The question here is at which pressure the transverse speed of sound of InN (wurtzite) reaches 2.33 km/s, within 0.02 km/s. We answer it with PBEsol calculations in Quantum ESPRESSO. Only a fixed set of settings is available for runs, namely 0, 5, 10, 15 and 20 GPa.

Starting at 0 GPa, we get 2.79 km/s. With the first run at one end of the range and its value too high, the remaining choices all lie on one side. Running 5 GPa gives 2.69 km/s. A straight line through the last two runs reaches the target at about 23.0 GPa. The nearest available setting is 20 GPa, which gives 2.32 km/s. With that, the result is inside the tolerance and no further runs are needed.

Here are all the runs described above, in the order we did them:

```
pressure (GPa)  transverse speed of sound (km/s)
0                                           2.79
5                                           2.69
20                                          2.32
```